## A search for a wanted effective electron mass among crystals of four elements

Which of 10 crystals of four elements has an effective electron mass of 0.13 mₑ, within 0.01 mₑ? Calculations in VASP 6.6.1 with HLE17 answer this, one candidate after another. The crystal structures had been relaxed beforehand with a different method, PBEsol.

Earlier calculations give the minimum direct gap of each candidate. The table lists them.

```
candidate   structure  minimum direct gap (eV)
MgZn3Se2S2       Cmm2                      2.9
MgBeCd2Te4       P3m1                      2.0
AlHgSbSe          R3m                      0.5
Zn3CdSe2S2       Cmm2                      2.3
Zn3PbSe2S2       Cmm2                      2.5
Zn3SnSe2S2       Cmm2                      2.3
MgBeHg2Te4       P3m1                      0.8
ZnAlSbSe          R3m                      0.9
MgZn2BeTe4       P3m1                      2.4
AlCdSbSe          R3m                      1.2
```

Within crystals of four elements, crystals with a larger minimum direct gap mostly show a larger effective electron mass. This comes from earlier results. It guides which candidate we try. MgZn2BeTe4 is the first candidate. It gives an effective electron mass of 0.19 mₑ. Since the result is too high, the next candidate has a smaller minimum direct gap. It is MgBeCd2Te4, whose minimum direct gap is 2.0 eV. The calculation gives 0.18 mₑ. The result is too high. The search moves to a smaller minimum direct gap. The next candidate is AlCdSbSe, at 1.2 eV. It yields 0.13 mₑ. The value meets the target of 0.13 mₑ. The search ends with this crystal.